Suppose we need the volume per atom of Pb6Te5Se (P-3m1) to be 32.48 Å³, within 0.02 Å³. We find the strain along [11-20] under uniaxial stress that achieves this by calculating with PBEsol in VASP at one setting after another. Runs were not possible at arbitrary settings. We could use -2, -1, 0, +1 and +2 % and no others.

A first run at −2 % returns 32.35 Å³.

The result so far is too low. Since stretching a crystal usually gives it more volume, the next setting should lie on the side that corrects this, so we ran −1 %, which gave 32.47 Å³. The value is within the tolerance, which completes the search after two runs.